Using PBEsol in Quantum ESPRESSO 7.5, we vary the strain along [0001] under uniaxial stress for CuAuSn2 (P-3m1) until its density comes to 10.114 g/cm³, within 0.006 g/cm³. We can run the calculations at 0, +1.2, +2.4 and +3.6 %, and at no other settings.

Our first run is at 0 %. It yields 10.192 g/cm³. The value so far is too high. Since stretching a crystal usually lowers its density, the next run uses +2.4 %, which gives 10.113 g/cm³.

That is close enough to the target of 10.114 g/cm³, and the search stops. Interpolation between the runs gives about +2.37 % for exactly 10.114 g/cm³.